On the mean nearest-neighbour distance of crystals of space group P-4m2 that contain selenium and the search for a target value

The aim is to find, among 10 crystals of space group P-4m2 that contain selenium, a crystal whose mean nearest-neighbour distance equals 2.37 Å to within 0.02 Å. Candidates are evaluated successively by PBEsol calculations with VASP.

For every candidate, the mean atomic mass is available beforehand and is summarized in the table.

| candidate | mean atomic mass (u) |
|---|---|
| MgHgSe2 | 95.71 |
| Cd2TeSe | 107.85 |
| Zr3HfSe8 | 90.33 |
| MnBeSe2 | 55.47 |
| Zn3CdSe4 | 78.05 |
| ZrHf3Se8 | 104.87 |
| ZnPbSe2 | 107.63 |
| Zn2TeSe | 84.33 |
| KLiH2Se2 | 34.33 |
| CdPbSe2 | 119.39 |

As earlier results for crystals of space group P-4m2 that contain selenium show, candidates whose mean atomic mass is higher usually have a mean nearest-neighbour distance that is larger as well. The search is steered by this trend.

The initial candidate, MnBeSe2, returns a mean nearest-neighbour distance of 2.32 Å.

This result is too low, so a crystal with a higher mean atomic mass is chosen next: Zn2TeSe, with a mean atomic mass of 84.33 u. It gives 2.51 Å.

With the result too high, Zn3CdSe4 is selected for its lower mean atomic mass (78.05 u). Its calculated value is 2.47 Å.

We report a negative outcome for this search. The available results, together with the rule used to guide it, place the mean atomic mass of the wanted crystal between 55.47 u and 78.05 u. No candidate that remains untested falls in this window. Among the crystals evaluated, MnBeSe2 came closest, with 2.32 Å.